## Which of the crystals that contain scandium has the wanted band gap

We look for a crystal with a band gap of 4.39 eV, allowing 0.10 eV, among 10 crystals that contain scandium. One candidate at a time is calculated with G0W0@PBEsol in VASP. The crystal structures were relaxed beforehand with PBE, a different method from the one used for the values here.

Each candidate's mean atomic mass is known from the start and appears in the following table.

```
candidate  structure  mean atomic mass (u)
ScInN2          P3m1                 46.95
LaScAl2O6       P3m1                 33.38
ScAl3N4         P3m1                 22.74
ScAlN2          P3m1                 24.99
La2YScO6       P-3m1                 50.77
ScBN2           P3m1                 20.95
ScGaN2          P3m1                 35.67
Sc3AlO6           R3                 25.78
ScAlGa2O6         R3                 30.74
ScIn3N4        P-43m                 55.68
```

Within crystals that contain scandium, the band gap has mostly been smaller where the mean atomic mass is higher, according to earlier results. This rule, limited to crystals that contain scandium, steers the choice of candidates. The first candidate is ScIn3N4, with a band gap of 1.56 eV. That is too low, so the next candidate has a lower mean atomic mass: LaScAl2O6, with 33.38 u. It gives 4.32 eV. That is within the tolerance of the target, and this crystal is the one we wanted.